Tuning the basal-plane lattice thermal conductivity at 300 K of ZnS (P6_3mc) through the biaxial strain in the (0001) plane

This search looks for the biaxial strain in the (0001) plane at which the basal-plane lattice thermal conductivity at 300 K of ZnS (P6_3mc) equals 26.12 W/(m K), with a tolerance of 0.80 W/(m K). The calculations are done with PBEsol in VASP 6.6.1. Runs can be performed at 0, +1.2, +2.4 and +3.6 % and at no other settings.

The first run, at +3.6 %, gives 19.88 W/(m K). A value too low at the extreme setting leaves settings on one side only. Of these, +2.4 % comes next. Its result is 26.18 W/(m K). At +2.4 %, with 26.18 W/(m K), the target of 26.12 W/(m K) is met after two runs.